# Finding the share of Ni replaced by Pd that gives FeNi3 (Cu3Au type) a target mean nearest-neighbour distance

Aim: find the share of Ni replaced by Pd at which FeNi3 (Cu3Au type) has a mean nearest-neighbour distance of 2.6901 Å, within 0.0080 Å, using PBEsol in the unnamed plane-wave code. We can run at 0, 16.7, 66.7, 83.3 and 100 % only.

At 0 %, the first run gives 2.4666 Å. The opening run took the outermost setting and fell short of the target. This leaves a single direction open. Moving to 16.7 % gives 2.5118 Å. Drawing a straight line through the last two results puts the target near 83 %. The closest available setting is 83.3 %, which gives 2.6659 Å. From the last two runs, a straight line points to about 94 %. Running at the nearest setting, 100 %, gives 2.7063 Å. The target of 2.6901 Å falls between the results for 83.3 % and 100 %, and neither is close enough. The best available is 100 %, with 2.7063 Å. Interpolating linearly between the two gives about 93 %.

In order of execution, the runs described above were:

```
share replaced (%)  mean nearest-neighbour distance (Å)
0                                                2.4666
16.7                                             2.5118
83.3                                             2.6659
100                                              2.7063
```